The aim was to find which of 12 crystals of three elements has a volume per atom of 11.4 Å³ to within 0.8 Å³. Candidates were calculated one after another with VASP at the PBE level. Values of the mean atomic mass, available for all candidates beforehand, are collected below.

| candidate | structure | mean atomic mass (u) |
|---|---|---|
| DyV8As5 | Pmmn | 67 |
| KInPt | half-Heusler | 116 |
| Nb6HgSn | Pm-3 | 110 |
| Tm2FeC4 | Ibam | 63 |
| In3Sb2P | I4/mmm | 103 |
| ZrVW | Imma | 109 |
| Sc2Co7B3 | P6/mmm | 45 |
| SiPbO4 | I4_1md | 50 |
| NiAuSb2 | P-3m1 | 125 |
| GaSbTe3 | Cc | 115 |
| Zn2HgTe3 | Imm2 | 119 |
| HfTiS4 | Cmmm | 59 |

Among crystals of three elements, a higher mean atomic mass has been found in earlier results to go mostly with a larger volume per atom, and the selection was guided accordingly.

A value of 15.6 Å³ was obtained for the first candidate, DyV8As5. This result is too high, so a crystal with a lower mean atomic mass was chosen next: SiPbO4, whose mean atomic mass is 50 u. It gave 11.4 Å³. This crystal is therefore the one that was sought, and the search was ended.